At what biaxial strain in the (001) plane does the mean nearest-neighbour distance of BaSrTi2O6 (Fm-3m) reach 2.149 Å, within 0.001 Å? Calculations with MACE-MPA-0 in MACE were used to find out. Bear in mind that we can only look at -0.75, 0, +0.75 and +1.5 %, since those are the settings for which runs can be done here.

Starting from 0 %, the first result is 2.160 Å.

The value so far is too high. Since stretching a crystal usually moves its atoms apart, the next setting to try is −0.75 %, which gives 2.149 Å.

That meets the target within the tolerance, which ends the search after two runs.